### Finding a match for a given formation energy in crystals of space group Pmm2 that contain carbon

Task: find which of 10 crystals of space group Pmm2 that contain carbon has a formation energy of 0.32 eV/atom, within 0.04 eV/atom. The formation energy is calculated for one candidate at a time, with PBE in GPAW 26.7.0. From earlier calculations, the volume per atom of every candidate is known. It is listed below.

```
candidate  volume per atom (Å³)
TaWCN                     10.78
NbGeSnC                   19.96
Hf2SiC                    16.41
TaMoCN                    10.73
Hf2Ti2CN3                 10.97
TaSiSnC                   17.07
TaCrCN                     9.83
ZrSiSnC                   18.69
HfTaSnC                   20.14
HfGeSnC                   21.13
```

Earlier results for crystals of space group Pmm2 that contain carbon show that a larger volume per atom mostly goes with a higher formation energy. This guides the choice.

1. First candidate: Hf2SiC. Its formation energy is −0.30 eV/atom.
2. The result is below target. We move to a larger volume per atom and pick HfTaSnC (20.14 Å³). Result: 0.58 eV/atom.
3. The last two results, on a straight line, point to a volume per atom of about 19.04 Å³. ZrSiSnC (18.69 Å³) is nearest and gives 0.32 eV/atom.

This is the crystal that was looked for. The search ends after three runs.